### Locating a target volume per atom for MoSeS (P-3m1) by scanning the biaxial strain in the (0001) plane

The target is a volume per atom of 17.884 Å³ (within 0.060 Å³) for MoSeS (P-3m1). Calculations with MACE-MPA-0+D3(BJ) in MACE 0.3.16 locate the required biaxial strain in the (0001) plane. We considered exclusively the values -4.5, -3, -1.5 and 0 %.

Starting from 0 %, the result is 19.022 Å³.

Physical reasoning sets the next step: stretching a crystal usually gives it more volume. As the value is too high, the search continues at -3 % and obtains 18.238 Å³.

Following a straight line through the latest pair of runs points to roughly -4.4 %. The calculation at -4.5 % returns 17.862 Å³.

Agreement with the target of 17.884 Å³ is within the tolerance, which concludes the search after three runs.